**Adjusting biaxial strain in the (100) plane to reach a target mean nearest-neighbour distance in NbP (I4_1md)**

The aim of this series is to determine at which biaxial strain in the (100) plane the mean nearest-neighbour distance of NbP (I4_1md) reaches 2.5183 Å, within 0.0010 Å. Calculations with PBEsol in GPAW 26.7.0 are used to answer this. It should be noted that results can be obtained only at -2.4, -1.6, -0.8 and 0 %.

The initial run was made at -1.6 % and produced 2.5020 Å. The value obtained so far is too low. Since stretching a crystal usually moves its atoms apart, the next run was made at -0.8 %, which gives 2.5095 Å. A straight line through the last two runs reaches the target at about +0.14 %. The nearest available setting is 0 %, which gave 2.5182 Å. This lies within the tolerance of the target, and the search is concluded after three runs.

All of the runs discussed in this section are collected below in chronological order.

```
strain (%)  mean nearest-neighbour distance (Å)
-1.6                                     2.5020
-0.8                                     2.5095
0                                        2.5182
```